This search goes through 10 crystals that contain aluminium, one at a time, until one shows a minimum direct gap of 2.801 eV within 0.100 eV. Method: PBEsol in VASP 6.6.1. From earlier calculations, mean nearest-neighbour distance for each candidate is as follows.

```
candidate           mean nearest-neighbour distance (Å)
Al4Bi2O9 (Pbam)                                    1.86
Al3Ga4As6P (I-4m2)                                 2.44
Al3In5AsP7 (Cm)                                    2.45
Al3In2As3P2 (Imm2)                                 2.46
BaTiAl2O6 (P2_1/m)                                 1.86
YbYAl2O6 (P-3m1)                                   1.93
Al3GaSb4 (Cc)                                      2.66
Al2BN3 (I-4m2)                                     1.76
Al2BN3 (P-3m1)                                     1.92
AlAgSe2 (R-3m)                                     2.47
```

In crystals that contain aluminium, mean nearest-neighbour distance is a useful guide, since earlier results mostly pair a larger mean nearest-neighbour distance with a smaller minimum direct gap. The search begins with Al3GaSb4, whose minimum direct gap is 0.730 eV. Since the value is too low, YbYAl2O6 is tried next for its smaller mean nearest-neighbour distance of 1.93 Å. It gives 3.968 eV. That is too high, so the next candidate should have a larger mean nearest-neighbour distance: Al3Ga4As6P, with 2.44 Å, which gives 1.013 eV. Ending the search here. From the results so far and the guiding rule, the wanted crystal should have its mean nearest-neighbour distance between 1.93 Å and 2.44 Å. No candidate left untried falls between these values. Closest so far: YbYAl2O6 at 3.968 eV.